### Searching crystals of space group Pmmm for a target formation energy

Out of 9 crystals of space group Pmmm, we look for one with a formation energy of -1.185 eV/atom, within 0.040 eV/atom, and compute the formation energy one candidate at a time with PBEsol in VASP 6.6.1.

The table below collects the mean nearest-neighbour distance of each candidate, as earlier calculations give it.

```
candidate  mean nearest-neighbour distance (Å)
Y2InN3                                    2.39
ZrGeO4                                    1.97
TiAlCoPt                                  2.59
FePdPt2                                   2.68
Zr2NbMoB8                                 2.02
MnCoNiPd                                  2.55
Fe2NiPt                                   2.48
Cr3AlB4                                   1.95
Nb2Ni5Pd5                                 2.61
```

Earlier results for crystals of space group Pmmm show that those with a larger mean nearest-neighbour distance mostly have a higher formation energy. We use that to pick which candidate to try.

Our first calculation, for FePdPt2, gives a formation energy of -0.149 eV/atom. That lands too high. We choose Y2InN3, which has a smaller mean nearest-neighbour distance of 2.39 Å, and get -1.193 eV/atom. This crystal meets -1.185 eV/atom, and we need to look no further.